Finding a crystal with a chosen density among crystals of space group Cmcm

Among 9 crystals of space group Cmcm, one with a density of 5.7 g/cm³ is wanted, to within 0.1 g/cm³. The density is obtained for each candidate in turn with PBE+D3(BJ), using the unnamed code.

The table below gives the known mean atomic mass of each candidate.

```
candidate  mean atomic mass (u)
Rb                         85.5
GeS                        52.3
TiB                        29.3
Al                         27.0
Ga                         69.7
LaAl3Ag                    65.5
LaI3                      129.9
PbSe                      143.1
SnSe                       98.8
```

The choice is guided by earlier results for crystals of space group Cmcm: within that group, those with a higher mean atomic mass mostly show a higher density.

1. The first candidate is TiB, with a density of 4.7 g/cm³.
2. This is too low, so the next candidate has a higher mean atomic mass: GeS, with 52.3 u. It gives 4.2 g/cm³.
3. The result for GeS moved away from the target, against the rule of thumb, so mean atomic mass is not all that counts. The search continues. Since the result falls short of the target, Ga is chosen next for its higher mean atomic mass of 69.7 u. Its value is 5.7 g/cm³.

The search therefore ends here, after three runs, with this crystal as the answer.